# Strain along [010] under uniaxial stress and the density of W2MoO9 (Cmmm)

Search log for W2MoO9 (Cmmm): which strain along [010] under uniaxial stress gives a density of 5.68 g/cm³, with a tolerance of 0.01 g/cm³? Each point is a PET-MAD-S 1.6 calculation in UPET. Of all possible settings, only -2, -1, 0, +1 and +2 % can be used in a run.

A first run is made at 0 % and gives 5.64 g/cm³.

Because stretching a crystal usually lowers its density, a value that is too low means stepping toward -2 %. Result: 5.72 g/cm³.

Fitting a straight line to the last pair of runs points to about -1.0 %. At -1 %, the nearest setting on offer, the result is 5.68 g/cm³.

That is within tolerance, so the search stops here.